Goal: find the biaxial strain in the (0001) plane at which HfNb2VC4 (R3m) has a density of 8.88 g/cm³ within 0.01 g/cm³, using rev-vdW-DF2 calculations in CP2K 2026.2. Sampling is restricted to -1, -0.5, 0, +0.5 and +1 %, with nothing in between.

The search begins at 0 %, with a result of 8.76 g/cm³. It is known that stretching a crystal usually lowers its density. With the current value too low, that points to -1 %, and the run there gives 8.87 g/cm³. This falls within the tolerance, so the search for 8.88 g/cm³ ends with two runs.